This workflow searches for the pressure that brings the volume per atom of HgTe (zinc blende) to 34.1 Å³ (tolerance 0.2 Å³). Each run is a PET-MAD-S 1.6 calculation in UPET 0.3.1. The workflow supports runs at the following settings only: 0, 2, 4 and 8 GPa.

Starting at 0 GPa gives a value of 35.6 Å³. Because pressure lowers the volume per atom and the current value is too high, the workflow selects 4 GPa as the next setting. It returns 32.7 Å³. A linear estimate from the last two results puts the target at roughly 2.1 GPa, so the next run is at 2 GPa. It gives 34.0 Å³. With this value inside the tolerance, the workflow finishes.